Among 11 crystals of space group P4/mmm that contain germanium, we seek a crystal whose mean nearest-neighbour distance equals 2.7526 Å to within 0.0400 Å. Candidates are calculated one after the other with r2SCAN, using VASP 6.6.1.

The mean atomic mass of each candidate is already known and is listed in the following table.

| candidate | mean atomic mass (u) |
|---|---|
| GePb3Te4 | 150.58 |
| CaGeSn2O6 | 44.61 |
| CuGePF | 46.54 |
| SiGePb4 | 154.92 |
| GePb3Se4 | 126.26 |
| TiTaGe2 | 93.52 |
| Ge4Te3Se | 94.04 |
| AlGeAsSe | 63.38 |
| Ba2GePbO6 | 65.05 |
| GePb3S4 | 102.81 |
| SrGe2PbO6 | 53.61 |

Among crystals of space group P4/mmm that contain germanium, a higher mean atomic mass has mostly gone with a larger mean nearest-neighbour distance in earlier results, and the choice is made accordingly.

For Ba2GePbO6, the first candidate, the calculation gives 2.1523 Å. The value lies below the target. Choosing a higher mean atomic mass, the next candidate is GePb3Se4 at 126.26 u, giving 2.9433 Å. A straight line through the last two results places the target at a mean atomic mass of about 111.50 u. Of the remaining candidates, GePb3S4 comes nearest (102.81 u), and it gives 2.8289 Å. A linear estimate from the last two results puts the target near a mean atomic mass of 87.17 u. The closest remaining candidate is TiTaGe2, with 93.52 u, which yields 2.7785 Å. The crystal thus meets the target of 2.7526 Å, and no further candidate is examined.